## Adjusting strain along the line at right angles to a shortest lattice vector under uniaxial stress to reach a target mean nearest-neighbour distance in InSe (single layer)

Calculations at the SevenNet-0 level in SevenNet are used here to find at which strain along the line at right angles to a shortest lattice vector under uniaxial stress the mean nearest-neighbour distance of InSe (single layer) equals 2.675 Å, within 0.001 Å. Runs are possible only at the following settings: -1.6, -0.8, 0, +0.8 and +1.6 %.

The first run, at 0 %, gives 2.685 Å. Our value at this stage is too high, and stretching a crystal usually moves its atoms apart. The next setting is therefore -1.6 %, with a result of 2.675 Å. That is close enough to 2.675 Å, and the search stops after two runs.